This entry records a search for the strain along [0001] under uniaxial stress at which ZnBeS2 (P3m1) attains a lattice thermal conductivity at 300 K of 30.50 W/(m K) to within 0.20 W/(m K), using PET-OMAD-S in UPET 0.3.1. Calculations for this entry are available only at 0, +1, +2 and +3 %.

The opening run is made at 0 % and comes out at 32.07 W/(m K).

Too high at the extreme setting, so the next run moves inward. At +2 % the result is 30.56 W/(m K).

The value is close enough to the target of 30.50 W/(m K), which ends the search after two runs.